Calculations with PBEsol in VASP 6.6.1 are used to find the strain along [100] under uniaxial stress at which FeCo2Sn3 (Cmmm) has a density of 8.807 g/cm³, within 0.004 g/cm³. The set of permitted settings is limited to -1, -0.5, 0, +0.5 and +1 %.

The search starts at -0.5 %, where the result is 8.852 g/cm³. The result is too high, and because stretching a crystal usually lowers its density, the search moves to 0 %. This run gives 8.830 g/cm³. The last two runs define a straight line that meets the target at about +0.52 %. The nearest possible setting, +0.5 %, yields 8.809 g/cm³. The result matches the target 8.807 g/cm³ within the tolerance, so no further runs are needed.